Which of 14 films with (10-10) faces has a surface energy of 1.780 J/m² within 0.100 J/m² is determined by r2SCAN calculations in the unnamed code, one candidate at a time.

Each candidate's mean nearest-neighbour distance, as obtained in earlier calculations, is given in the table.

\begin{tabular}{lrrr}
\hline
candidate & crystal structure & film & mean nearest-neighbour distance (Å) \\
\hline
Zn2Ag(10-10) & P6\_3/mmc & 4.4 Å & 2.606 \\
CoPdO2(10-10) & R-3m & 5.8 Å & 1.858 \\
MnAl2Si(10-10) & P6\_3/mmc & 3.4 Å & 2.224 \\
Ta2NbC3(10-10) & P-3m1 & 8.2 Å & 2.081 \\
AcN(10-10) & wurtzite & 7.3 Å & 2.385 \\
Fe2Co3Ge(10-10) & P-3m1 & 6.9 Å & 2.391 \\
AlAgO2(10-10) & R-3m & 5.0 Å & 1.836 \\
Nb2AlC(10-10) & P6\_3/mmc & 8.0 Å & 2.289 \\
ThInNi(10-10) & P-62m & 12.5 Å & 2.771 \\
RhPb(10-10) & P6/mmm & 16.4 Å & 2.748 \\
Pd(10-10) & hcp & 14.1 Å & 2.691 \\
LiAgCl2(10-10) & R-3m & 5.4 Å & 2.434 \\
Re2C(10-10) & P6\_3/mmc & 5.0 Å & 2.036 \\
Ag2Au7(10-10) & P-31m & 8.6 Å & 2.814 \\
\hline
\end{tabular}

Among films with (10-10) faces, a larger mean nearest-neighbour distance has mostly gone with a lower surface energy in earlier results. The search uses this as a guide.

We start with LiAgCl2(10-10), which gives 0.283 J/m².

The value is below the target. A candidate with a smaller mean nearest-neighbour distance, AlAgO2(10-10) at 1.836 Å, gives 1.731 J/m².

This lies within tolerance, so this crystal is the one sought.